Value of share of Ga replaced by Ti giving a required density for Ga2O3 (R-3c)

Sought: the share of Ga replaced by Ti at which Ga2O3 (R-3c) has a density of 5.9 g/cm³, within 0.1 g/cm³. Calculated with PBEsol in Quantum ESPRESSO. No settings other than 0, 25, 50, 75 and 100 % are available for runs.

A first run at 0 % yields 6.4 g/cm³. Run one, at the limit of the range, gave too high a value, which leaves the settings on one side. Of these, 50 % is next and yields 5.4 g/cm³. A linear estimate through the last two results gives about 25 %. Nearest available is 25 %: 5.9 g/cm³. This meets the target within the tolerance. The search ends after three runs.